Calculations with rev-vdW-DF2 in VASP are used to determine the pressure at which the mean nearest-neighbour distance of WAsBr (P-6m2) equals 2.6356 Å, within 0.0008 Å. Only a limited set of settings is available for the calculations, namely 0, 1, 2 and 4 GPa.

The first run, at 0 GPa, gives 2.6397 Å. It is known that pressure usually brings the atoms closer together. With the current value too high, the setting is therefore moved to 2 GPa, and 2.6310 Å is obtained. A straight-line estimate from the last two runs gives approximately 0.9 GPa. The nearest possible setting, 1 GPa, is taken, and a value of 2.6352 Å results. The target of 2.6356 Å is thus met within the tolerance, and the search is complete after three runs.